At which biaxial strain in the (001) plane does the band gap of Al8Se5S3 (Pm) reach 1.87 eV, within 0.01 eV? Calculations with HSE06@PBE in GPAW 26.7.0 answer this. Relaxation of the structures was done earlier with PBE+D3(BJ). We can run at 0, +0.8, +1.6 and +2.4 % and at no other setting.

Starting at +0.8 %, we obtain 1.83 eV. Since the value is too low and one run leaves the direction open, we test 0 % and get 1.88 eV. This lies close enough to the target of 1.87 eV, and the search is complete after two runs. Exactly 1.87 eV would follow at roughly +0.160 %, interpolated between runs.